Finding a crystal with a chosen density among crystals of space group Amm2

The task is to find a crystal with a density of 5.9 g/cm³ among 13 crystals of space group Amm2. A result within 0.3 g/cm³ counts. We run TPSS in VASP, one candidate at a time. The table below lists the mean atomic mass of each candidate. These values are already known.

| candidate | mean atomic mass (u) |
|---|---|
| ScNbPb2O6 | 65 |
| Ba3Ti2SnO9 | 51 |
| Ba3ZrTi2O9 | 50 |
| Ta2W3MoN6 | 91 |
| ZrHf3N2 | 109 |
| ScPb2BiO6 | 76 |
| ScTaSn2O6 | 56 |
| Ba3HfTi2O9 | 55 |
| TiWSi4 | 57 |
| BaCaSn2O6 | 51 |
| Ba2TiPbO6 | 63 |
| Al2GaInP4 | 45 |
| Al2GaInSb4 | 91 |

We can use a trend seen in crystals of space group Amm2. Those with a higher mean atomic mass mostly have a higher density.

We begin with ScNbPb2O6. Its calculated density is 7.7 g/cm³. Too high, so the next pick has a lower mean atomic mass. That is BaCaSn2O6, at 51 u, and it comes out at 6.1 g/cm³. We have found the crystal we were looking for. The search is over.